Among 10 crystals that contain nitrogen, we looked for one with a mean nearest-neighbour distance of 2.2802 Å, within 0.0100 Å. The mean nearest-neighbour distance was calculated with r2SCAN in VASP, candidate by candidate.

The mean atomic mass did not need calculating. It was known for all candidates, as follows.

| candidate | structure | mean atomic mass (u) |
|---|---|---|
| ZrHf5N4 | Pm | 104.0 |
| GeSnN2 | R-3m | 54.8 |
| PdCN2 | P6_3/mmc | 36.6 |
| Y6ScGaN8 | P2/m | 47.5 |
| CeN | rock salt | 77.1 |
| TiInN2 | P4/nmm | 47.7 |
| Y2Sc5InN8 | Pm | 39.3 |
| Sc3Al2GaN6 | Pmm2 | 28.5 |
| ScGa3N4 | Pm-3m | 38.8 |
| Sc3AlN4 | Cmmm | 27.2 |

For crystals that contain nitrogen, earlier data linked mean atomic mass and mean nearest-neighbour distance. A higher mean atomic mass mostly came with a larger mean nearest-neighbour distance. That guided which candidate we tried.

We started with Y6ScGaN8. It gave 2.3540 Å. This was too high. We picked Y2Sc5InN8, with a lower mean atomic mass of 39.3 u. The result was 2.2787 Å. That result lay within the tolerance. This was the crystal looked for, found after two runs.